# Effect of biaxial strain in the (001) plane on the in-plane stress of MnO2 (Pnma)

To find the biaxial strain in the (001) plane that gives MnO2 (Pnma) an in-plane stress of 6.91 GPa (within 0.50 GPa), we ran a series of SevenNet-l3i5 calculations in SevenNet 0.13.0. Only the settings -3, -1.5, +1.5 and +3 % can be used here, so any value in between has to be judged from these runs.

The first run, at −1.5 %, gives −1.27 GPa.

At this point the result is too low. It is known that more stretching needs more tensile stress. Following that, the next run uses +1.5 %, and the value there is 3.55 GPa.

From a linear estimate through the last two points, the target should be reached at roughly +3.6 %. Running at the nearest setting, +3 %, gives 7.03 GPa.

This is acceptably close to the target of 6.91 GPa, so the search is complete.